## Finding the pressure that gives Cu6RhIr (P-6m2) a set lattice parameter c

For Cu6RhIr (P-6m2), the pressure that gives a lattice parameter c of 4.107 Å, within 0.004 Å, is sought with PBEsol calculations in VASP 6.6.1. Only the settings 0, 4, 8 and 12 GPa are available for runs.

The first run, at 0 GPa, gives 4.181 Å. Because pressure usually shortens the lattice parameters, a value that is too high points to 8 GPa. That setting gives 4.128 Å. A straight line through the last two runs reaches the target at about 11.2 GPa. The nearest available setting, 12 GPa, gives 4.106 Å. The result lies within tolerance, and the search is complete after three runs.